GaIn2AsN2 (P3m1): the strain along [0001] under uniaxial stress required for a prescribed transverse strain

We sought the strain along [0001] under uniaxial stress at which the transverse strain of GaIn2AsN2 (P3m1) reaches 0.3 %, within 0.1 %, using PBE+D3 calculations in CP2K 2026.2. Runs can be carried out only at -2, -1, +1 and +2 %, with no intermediate settings.

We began at -2 %, which yields 0.6 %.

With the current value too high, the choice of the next setting follows from the fact that a crystal that is stretched in one direction usually shrinks across it. Accordingly, -1 % is calculated next and yields 0.3 %.

Since this is within the tolerance, the search is complete after two runs.